### Finding the biaxial strain in the (0001) plane that gives Mg (hcp) its target c-axis Drude plasma energy

We want the biaxial strain in the (0001) plane at which the c-axis Drude plasma energy of Mg (hcp) comes to 7.876 eV, give or take 0.050 eV. Calculations with PBEsol in the unnamed code should tell us. The settings available for runs are -3, -1.5, 0, +1.5 and +3 %, and only those.

Starting point: -3 %, which gives 8.656 eV. Too high at the very first setting, which was already at the edge of the range. So the search can only continue on one side, and 0 % is the next stop. It returns 8.182 eV. From the last two runs, a linear estimate lands at about +1.9 %. The closest setting we can use is +1.5 %. Result: 7.901 eV. Close enough to the target of 7.876 eV, so we are done after three runs.